Target: a maximum zone-centre phonon frequency without LO shift of 266.24 cm⁻¹ for ScSbTeSe2 (single layer), within 0.40 cm⁻¹. Setting: biaxial strain in its plane. Method: PET-OMat-S+D3(BJ) in UPET. The available settings are limited to 0, +0.5, +1 and +2 %.

Run one is at 0 % and comes out at 267.41 cm⁻¹. Run one used an extreme setting, and its value was too high. That leaves settings on one side only, and +0.5 % comes next, giving 266.14 cm⁻¹. Close enough to 266.24 cm⁻¹, so no further runs are needed.